### A target maximum zone-centre phonon frequency without LO shift among crystals of space group Cmcm that contain oxygen

Which of 9 crystals of space group Cmcm that contain oxygen has a maximum zone-centre phonon frequency without LO shift of 574.3 cm⁻¹, within 20.0 cm⁻¹? The maximum zone-centre phonon frequency without LO shift is calculated with PBEsol in the unnamed plane-wave code, one candidate at a time.

The following values of volume per atom for the candidates come from earlier calculations.

| candidate | volume per atom (Å³) |
|---|---|
| Ti2AlO5 | 10.71 |
| BaCaSO | 22.64 |
| CaSO4 | 12.64 |
| CaSeO4 | 13.88 |
| SrO2 | 17.02 |
| Li2CrO4 | 10.64 |
| SrCuTeO | 22.28 |
| SrBiIO2 | 22.48 |
| Zr3N2O3 | 14.12 |

Among crystals of space group Cmcm that contain oxygen, a larger volume per atom mostly goes with a lower maximum zone-centre phonon frequency without LO shift, according to earlier results. The choice of candidate follows this.

The first calculation, for Li2CrO4, gives 956.7 cm⁻¹.

Too high, so the search moves to a larger volume per atom. SrCuTeO, at 22.28 Å³, gives 575.0 cm⁻¹.

This crystal is the one that was looked for, so the search ends here.